Searching crystals of space group Cm for a target mean nearest-neighbour distance

Which of 10 crystals of space group Cm has a mean nearest-neighbour distance of 2.91 Å, to within 0.04 Å? We calculate the mean nearest-neighbour distance one candidate at a time with PBEsol+D3(BJ) in SIESTA. For guidance, the table below gives the known mean atomic mass of each candidate.

| candidate | mean atomic mass (u) |
|---|---|
| Al2SeS | 41.25 |
| Mg2ZnCdO4 | 36.30 |
| Mg2ZnCdS4 | 44.33 |
| Bi4AsTeSe3Br | 135.53 |
| ZnHgS2 | 82.52 |
| Al3GaIn2N6 | 38.70 |
| Mg2ZnCdSe4 | 67.79 |
| Zn2Al3InO8 | 32.47 |
| Bi4AsTe2Se2Br | 140.39 |
| AlGa3Sb4 | 90.40 |

Earlier work on crystals of space group Cm shows that their mean nearest-neighbour distances mostly grow with their mean atomic masses, so the mean atomic mass of a candidate is a fair guide to its mean nearest-neighbour distance.

For Mg2ZnCdSe4, the first candidate, the mean nearest-neighbour distance is 2.51 Å. We need a higher value, so we choose AlGa3Sb4 with its higher mean atomic mass of 90.40 u. It gives 2.64 Å. A straight line through the last two results puts the target at a mean atomic mass of about 137.36 u. Of the crystals left, Bi4AsTeSe3Br comes nearest, at 135.53 u, and gives 2.92 Å. This crystal is the one we were looking for.